The maximum zone-centre phonon frequency without LO shift of 16 crystals that contain gallium is not yet known. One with 453.2 cm⁻¹, within 20.0 cm⁻¹, is wanted. They are calculated one at a time with LDA in VASP 6.6.1. The candidates and their volumes per atom from earlier calculations are listed in the table.

| candidate | volume per atom (Å³) |
|---|---|
| SrGa2 (P6/mmm) | 24.026 |
| Sc2GaN3 (I4/mmm) | 10.443 |
| Al2Ga2InAs5 (R3m) | 23.303 |
| GaN (NiAs type) | 9.394 |
| AlGa3SbAs3 (Pmm2) | 23.613 |
| Ga4Sb2PN (I-4) | 20.334 |
| La2AlGaO6 (R-3) | 10.960 |
| AlGa2P3 (P3m1) | 19.815 |
| AlGaAu2O4 (R-3m) | 11.228 |
| GaInN2 (P-4m2) | 12.988 |
| GaInAsN (P3m1) | 18.005 |
| AlGaPN (P3m1) | 14.640 |
| GaIn3Te4 (I422) | 28.572 |
| GaInSeS (P-6m2) | 24.189 |
| Ga4AsP3 (P-4m2) | 20.216 |
| Ga2S3 (Imm2) | 20.370 |

The candidates are crystals that contain gallium. In earlier results for such crystals, a larger volume per atom mostly went with a lower maximum zone-centre phonon frequency without LO shift. This rule guides the search. First comes Al2Ga2InAs5, with a maximum zone-centre phonon frequency without LO shift of 370.8 cm⁻¹. Since this falls short of the target, the search moves to a smaller volume per atom. Ga2S3 has 20.370 Å³ and gives 398.3 cm⁻¹. The linear estimate from the last two results is a volume per atom of about 14.515 Å³. Among the remaining candidates, AlGaPN is nearest, with 14.640 Å³. The result is 712.5 cm⁻¹. Joining the last two results with a straight line gives a target volume per atom of about 19.369 Å³. Next is AlGa2P3, the closest left at 19.815 Å³. It gives 445.7 cm⁻¹. This crystal meets the target of 453.2 cm⁻¹. The search stops here.